The task is to find, among 15 crystals that contain barium, the one with a volume per atom of 17.1 Å³ within 0.7 Å³. Calculations with PET-OMat-S in UPET 0.3.1 treat the candidates one by one.

For every candidate, the mean atomic mass is already known and appears in the table.

```
candidate                  mean atomic mass (u)
Ba2CuTeO2 (P4/mmm)                        82.97
BaRu2Sb2S (P4/mmm)                       102.51
Ba2Na2H3F3 (P-4m2)                        38.07
BaSnS3 (P6_3/mmc)                         70.44
BaGa4Au3 (P4/mmm)                        125.89
BaCuH3 (cubic perovskite)                 40.78
Ba2SrTi3O9 (Cmm2)                         43.32
Ba2WO5 (Pnma)                             67.31
Ba4Te3S (Pm-3m)                          120.52
Ba2ZrTiO6 (Cmcm)                          50.97
BaTiSi3O9 (P-6c2)                         29.53
BaCr3O4 (Cmmm)                            44.66
BaSnS2 (P2_1/c)                           80.04
BaTiIr6Si4 (P6/mmm)                      120.90
KBaTa2O6 (Fm-3m)                          63.43
```

In earlier results for crystals that contain barium, the volume per atom is mostly larger when the mean atomic mass is higher. The candidates are chosen with this in mind.

1. BaRu2Sb2S comes first and gives 23.4 Å³.
2. That is too high, so the next candidate has a lower mean atomic mass: BaSnS2, with a mean atomic mass of 80.04 u. It gives 31.0 Å³.
3. With BaSnS2, the result drifts away from the target, so the rule based on the mean atomic mass does not hold here. Since the value lies above the target, the search picks BaTiSi3O9, whose mean atomic mass of 29.53 u is lower. It gives 13.8 Å³.
4. By a linear estimate, the target corresponds to a mean atomic mass of about 39.22 u. Of the candidates left, Ba2Na2H3F3 with 38.07 u comes closest and returns 15.7 Å³.
5. A straight line through the last two results puts the target at a mean atomic mass of about 44.36 u. Among the remaining candidates, BaCr3O4 comes nearest (44.66 u) and gives 16.6 Å³.

This matches the target of 17.1 Å³, and the search ends after five runs.